**Which of the films with (100) faces that contain oxygen has the wanted ionisation energy**

Problem: which of 8 films with (100) faces that contain oxygen has an ionisation energy of 5.67 eV, to within 0.07 eV? We calculate the ionisation energy with PBE in Quantum ESPRESSO 7.5, one candidate at a time. Before starting, it helps to collect what earlier calculations tell us about the mean nearest-neighbour distance of each candidate:

<table>
<tr><th>candidate</th><th>crystal structure</th><th>film</th><th>mean nearest-neighbour distance (Å)</th></tr>
<tr><td>TaVO5(100)</td><td>Pmn2_1</td><td>3.8 Å</td><td>1.7581</td></tr>
<tr><td>ZnSnO3(100)</td><td>C2/m</td><td>19.0 Å</td><td>1.9844</td></tr>
<tr><td>VPO4(100)</td><td>I-4</td><td>7.9 Å</td><td>1.6066</td></tr>
<tr><td>ZrHfO4(100)</td><td>I-4m2</td><td>6.0 Å</td><td>1.9975</td></tr>
<tr><td>Mg5ZnO6(100)</td><td>C2/m</td><td>4.5 Å</td><td>2.0844</td></tr>
<tr><td>TiSiO4(100)</td><td>Cmmm</td><td>9.4 Å</td><td>1.7904</td></tr>
<tr><td>Sr2HfTiO6(100)</td><td>I4/m</td><td>11.3 Å</td><td>2.0581</td></tr>
<tr><td>GeO2(100)</td><td>Pbcn</td><td>8.8 Å</td><td>1.8496</td></tr>
</table>

In earlier work on films with (100) faces that contain oxygen, crystals with a larger mean nearest-neighbour distance mostly had a lower ionisation energy. We rely on this trend, within films with (100) faces that contain oxygen, to pick the next candidate.

For TiSiO4(100), the first crystal we calculate, the ionisation energy is 7.45 eV. The value exceeds the target, so ZrHfO4(100), with a larger mean nearest-neighbour distance of 1.9975 Å, comes next and gives 6.44 eV. The value exceeds the target. Next is Mg5ZnO6(100), with a larger mean nearest-neighbour distance, namely 2.0844 Å. The calculation gives 3.92 eV. Drawing a straight line through the last two results, we expect the target at a mean nearest-neighbour distance of roughly 2.0241 Å. We take Sr2HfTiO6(100) (2.0581 Å) and obtain 6.11 eV. The search ends here without a match. From the results so far and the rule we used to guide the search, the crystal we want should have a mean nearest-neighbour distance between 2.0581 Å and 2.0844 Å, but none of the untried candidates falls in that range. The closest result was that of Sr2HfTiO6(100), at 6.11 eV.